Calculations with PBE in SIESTA 5.4.2 are used to identify which of 11 crystals that contain nitrogen has an effective hole mass of 0.337 mₑ, within 0.060 mₑ. The candidates are treated one at a time. For each candidate, the minimum direct gap has been obtained in earlier calculations. These values are as follows.

| candidate | minimum direct gap (eV) |
|---|---|
| Sc3AlGaN5 (R3m) | 1.6 |
| YAlN2 (P3m1) | 2.2 |
| YGa2N3 (Immm) | 0.6 |
| GaIn2BN4 (Cm) | 0.3 |
| ScB3N4 (Cm) | 1.1 |
| ZnGeN2 (R-3m) | 0.8 |
| AlInBN3 (P2_1) | 2.5 |
| Ba2NF (P-3m1) | 1.7 |
| ScB5N6 (P3m1) | 1.9 |
| YSc2InN4 (I-4m2) | 0.8 |
| YScInN3 (Imm2) | 1.5 |

Earlier results for crystals that contain nitrogen show that those with a larger minimum direct gap mostly have a larger effective hole mass. This guides the choice of candidates.

The search begins with YAlN2, which gives 1.722 mₑ. With the value too high, YSc2InN4 is chosen next for its smaller minimum direct gap of 0.8 eV. Its result is 0.324 mₑ. This identifies the crystal sought, after two runs.